### Which biaxial strain in the (0001) plane gives KCaCO3F (P-6m2) the wanted band gap

We search for the biaxial strain in the (0001) plane that brings the band gap of KCaCO3F (P-6m2) to 4.53 eV, with a tolerance of 0.01 eV. Each run uses vdW-DF-cx in SIESTA 5.4.2. These calculations start from structures relaxed with r2SCAN. Only the settings -2, -1, 0, +1 and +2 % are available for runs.

Starting at −2 % gives 4.61 eV. The first result, taken at an end of the range, was too high. This leaves only one direction open. Running with −1 % gives 4.60 eV. The step helped but was too small. At +1 % the result is 4.55 eV. The linear estimate from the last two runs is about +1.8 %. We use the closest setting, +2 %, and get 4.52 eV. The deviation from the target of 4.53 eV is within the tolerance, so no further runs are needed.